## Finding the biaxial strain in the (0001) plane that gives HfTiCd2O6 (R3) a chosen minimum direct gap

This section finds the biaxial strain in the (0001) plane at which HfTiCd2O6 (R3) has a minimum direct gap of 2.778 eV, within 0.020 eV. The runs use RPBE in SIESTA. The crystal structures had been relaxed with PBEsol before these calculations. Runs are available only at -1, 0, +1 and +2 %.

The first setting is 0 %. It gives 2.659 eV. This is below the target. A second run, at +2 %, is needed to find the direction. It gives 2.412 eV.

By a linear estimate from the last two runs, the target lies at about −1.0 %. The next run is at −1 %, the closest setting. It gives 2.768 eV. This lies close enough to the target of 2.778 eV. The search stops after three runs.